**Finding the biaxial strain in the (001) plane that gives Al4As3P (Pmm2) the wanted density**

Question: at which biaxial strain in the (001) plane does Al4As3P (Pmm2) reach a density of 3.468 g/cm³, to within 0.006 g/cm³? The answer comes from PBEsol+D3(BJ) calculations run in Quantum ESPRESSO 7.5. Keep in mind that results exist only at 0, +1, +2 and +3 %.

We start at 0 %, which gives 3.483 g/cm³.

So far the result is too high. We know that stretching a crystal usually lowers its density, so the search moves to +1 %. That run gives 3.451 g/cm³.

This search has no setting that works. The target of 3.468 g/cm³ sits between the results for 0 % and +1 %, which are next to each other among the available settings, and neither is close enough. Of the two, 0 % comes nearest with 3.483 g/cm³. A linear interpolation gives about +0.5 % for the target.